Matching a specified ionisation energy among films that contain tin

Target: ionisation energy of 4.686 eV, tolerance 0.040 eV. Candidates: 16 films that contain tin. Method: PBE. Program: VASP. Calculations are made one candidate at a time. Structural relaxation was performed separately, with PBEsol.

The band gap of each candidate, known from earlier calculations, is listed below.

| candidate | crystal structure | film | band gap (eV) |
|---|---|---|---|
| SnPb4TeSe4(11-20) | R3m | 6.5 Å | 0.44 |
| Sc2SnO5(001) | – | 10 Å, O at the surface | 3.32 |
| Si2Ge3Sn(11-20) | P3m1 | 8.1 Å, H-capped | 1.19 |
| SnSO(001) | P2_13 | 11.5 Å | 1.06 |
| SnPbTeS(11-20) | R3m | 8.6 Å | 0.86 |
| CuAgSnSe3(010) | Cm | 6.2 Å | 0.16 |
| SiGe2Sn(11-20) | R3m | 6.2 Å, H-capped | 1.30 |
| Ge2SnSe3(11-20) | P3m1 | 4.0 Å | 1.00 |
| SnF2(001) | P4_12_12 | 10.3 Å | 2.91 |
| Ge4SnTe5(010) | Cm | 4.2 Å | 0.38 |
| GeSnTeSe(11-20) | R3m | 6.3 Å | 0.34 |
| SiGe4Sn(100) | Imm2 | 6.1 Å, H-capped | 1.07 |
| GeSnSeS(11-20) | R3m | 8.0 Å | 0.79 |
| Ge2Sn(11-20) | P3m1 | 8.5 Å, H-capped | 0.75 |
| Ge2SnS3(11-20) | P3m1 | 3.8 Å | 1.16 |
| Ge2SnTe3(010) | Cm | 6.4 Å | 0.48 |

In earlier results for films that contain tin, crystals with a larger band gap mostly also had a higher ionisation energy, and this is used to direct the search.

1. The search begins with SnPbTeS(11-20), which gives 4.466 eV.
2. The value is too low. SiGe2Sn(11-20), with its larger band gap of 1.30 eV, is calculated next and yields 4.683 eV.

This is the crystal that was looked for. No further candidates are examined.